Using the unnamed code with HSE06, candidates from 11 crystals that contain scandium are calculated one by one until one has a minimum direct gap of 2.114 eV within 0.100 eV. The mean nearest-neighbour distance of each candidate is known from earlier calculations, as listed below.

| candidate | mean nearest-neighbour distance (Å) |
|---|---|
| Sc3AgAs2Se2 (P-4m2) | 2.6126 |
| ScGaO3 (Pmn2_1) | 1.9452 |
| ScTaPb2O6 (Fm-3m) | 2.1677 |
| ScGa2InO6 (Imm2) | 1.9764 |
| LaSc3InN5 (Imm2) | 2.2358 |
| ScInS2 (P6_3/mmc) | 2.7314 |
| YSc3InN5 (Imm2) | 2.2639 |
| YScCO (P6_3mc) | 2.1603 |
| ScSiO (R-3m) | 2.1852 |
| LuScNb2O8 (I-4m2) | 1.8867 |
| Sc2AlN3 (C2/c) | 2.1246 |

Among crystals that contain scandium, earlier results show that a larger mean nearest-neighbour distance mostly goes with a smaller minimum direct gap, and the choice follows this. Starting with YSc3InN5 gives 1.774 eV. Below target, so the search moves to a smaller mean nearest-neighbour distance: ScSiO at 2.1852 Å gives 1.513 eV. Against expectation, ScSiO lands further from the target. Clearly mean nearest-neighbour distance alone does not decide, and the search continues. Since the result falls short of the target, Sc2AlN3 follows, with a smaller mean nearest-neighbour distance of 2.1246 Å, and yields 2.783 eV. Drawing a straight line through the last two points suggests a mean nearest-neighbour distance of roughly 2.1565 Å, so YScCO (2.1603 Å) is next. It gives 2.163 eV. With a result matching 2.114 eV, this crystal is the one looked for. It took four runs.